Our goal was a mean nearest-neighbour distance of 2.412 Å, within 0.001 Å, for NbWS4 (Cm). The question was which biaxial strain in the (100) plane gave this, and we found out by calculation with PBE+D3(BJ) in VASP. We restricted ourselves to -1, 0, +1 and +2 %, because no calculations could be carried out at any other setting.

Our first run was at +1 %. It gave 2.423 Å. At this point the value was too high. We knew that stretching a crystal usually moves its atoms apart, so we chose 0 % as the next setting, on the side that this pointed to. It gave 2.417 Å. A straight line through the last two runs reached the target at about -0.8 %. The nearest setting available was -1 %, which gave 2.412 Å. That result fell within the tolerance of the target, and we ended the search after three runs.

For reference, every run from the steps above is collected here in the order it was carried out.

```
strain (%),mean nearest-neighbour distance (Å)
1,2.423
0,2.417
-1,2.412
```